For VW2Si6 (Immm), the pressure is varied until the volume per atom is within 0.040 Å³ of 12.645 Å³. All runs use PET-OMAD-S in UPET 0.3.1. The permitted settings are 0, 4, 8, 12 and 16 GPa. No other values can be requested.

A first calculation at 0 GPa gives 13.100 Å³. 8 GPa is chosen next. The value so far is too high, and pressure lowers the volume per atom. The run with 8 GPa gives 12.627 Å³. The result matches 12.645 Å³ within the tolerance. The search ends after two runs. An exact value of 12.645 Å³ corresponds, by interpolation, to about 7.70 GPa.